A band gap of 1.90 eV is wanted, within 0.20 eV. The candidates are 12 crystals that contain lithium. Each is calculated in turn, with TASK in GPAW 26.7.0. The crystal structures were relaxed beforehand with r2SCAN. This is a different method. The candidates are listed below, with their known mean atomic mass.

| candidate | structure | mean atomic mass (u) |
|---|---|---|
| LiNbO3 | cubic perovskite | 29.6 |
| LiTaO3 | R-3c | 47.2 |
| NaLi2LaP2 | P-3m1 | 39.6 |
| Li2Ga2SeS3 | C2 | 41.1 |
| LiCNO | R3m | 12.2 |
| LiZnAs | half-Heusler | 49.1 |
| NaLi2LaSb2 | P-3m1 | 69.9 |
| LiIrS2 | P-3m1 | 65.8 |
| LiC | Immm | 9.5 |
| LiCl | rock salt | 21.2 |
| Li3P | P6_3/mmc | 12.9 |
| LiZnP | half-Heusler | 34.4 |

Earlier results are available for crystals that contain lithium. They show that those with a higher mean atomic mass mostly have a smaller band gap, and the candidates are chosen accordingly. The search begins with LiIrS2. It gives 1.69 eV. The value is too low. The next candidate, LiTaO3, has a lower mean atomic mass (47.2 u). For it, 4.31 eV is obtained. Too high a value is found. Next comes LiZnAs, whose mean atomic mass is higher, at 49.1 u. The result is 1.93 eV. LiZnAs gives 1.93 eV. This meets the target of 1.90 eV. The search took three runs.